This section describes a search for the strain along [0001] under uniaxial stress that brings the maximum zone-centre phonon frequency without LO shift of Ga2CS (R3m) to 646 cm⁻¹, with a tolerance of 2 cm⁻¹. All runs use PBEsol in GPAW 26.7.0. No setting other than -2, -1, 0, +1 and +2 % can be used in a run.

A first calculation at 0 % yields 638 cm⁻¹. The value obtained so far lies below the target. To determine the direction in which to proceed, a run at -1 % is added, and 646 cm⁻¹ is obtained. This is within the tolerance around the target of 646 cm⁻¹, and the search is ended after two runs.